### Screening of crystals of space group R-3m for a specified band gap

Which of 11 crystals of space group R-3m comes to a band gap of 2.22 eV, within 0.20 eV, was determined through successive r2SCAN calculations in GPAW, one candidate per run.

Earlier calculations give the formation energy for each candidate, as shown below.

```
candidate  formation energy (eV/atom)
ZrHfO4                         -3.717
MoSn3S8                        -0.485
Rh3Pb2S2                       -0.475
Ba3Mn2O8                       -2.534
ZrHfSe4                        -1.192
NaSbF4                         -2.531
Li4ZnP2                        -0.663
ZnPbSe2                        -0.559
Lu2Zn17                        -0.232
NaSn2As2                       -0.319
ZrHfS4                         -1.513
```

Among crystals of space group R-3m, a higher formation energy has in earlier results mostly gone with a smaller band gap, which served as a guide in choosing the next candidate.

The initial candidate, Lu2Zn17, has a calculated band gap of 0.00 eV. The result lies below the target, and the search moves to a lower formation energy. For ZrHfSe4 (-1.192 eV/atom) the calculation yields 0.00 eV. Since the value falls short of the target, the next candidate is NaSbF4, whose formation energy is lower at -2.531 eV/atom. Its result is 4.06 eV. A straight line through the last two results puts the target at a formation energy of about -1.924 eV/atom. Of the remaining candidates, ZrHfS4 comes closest with -1.513 eV/atom, and it gives 0.24 eV. The search ended without a match. Taken together, the results and the rule that guided the search place the sought crystal at a formation energy between -2.531 eV/atom and -1.513 eV/atom, yet none of the remaining candidates falls within that interval. The closest value obtained was that of NaSbF4, at 4.06 eV.